For KLaSn2O6 (P4/mmm), the pressure is varied until the lattice parameter a equals 4.076 Å within 0.005 Å. Each run is a MACE-MPA-0 calculation in MACE 0.3.16. Only the settings 0, 2.5, 5, 7.5 and 10 GPa can be run.

Starting at 5 GPa, the calculation gives 4.046 Å.

Status: too low. Because pressure usually shortens the lattice parameters, the search moves to 2.5 GPa, which yields 4.067 Å.

Continuing in the same direction, the run at 0 GPa gives 4.091 Å.

The results for the adjacent settings 0 GPa and 2.5 GPa enclose 4.076 Å, yet each lies outside the tolerance. The closest result belongs to 2.5 GPa and amounts to 4.067 Å. Joining the two results by a straight line gives an estimate of about 1.6 GPa for the target.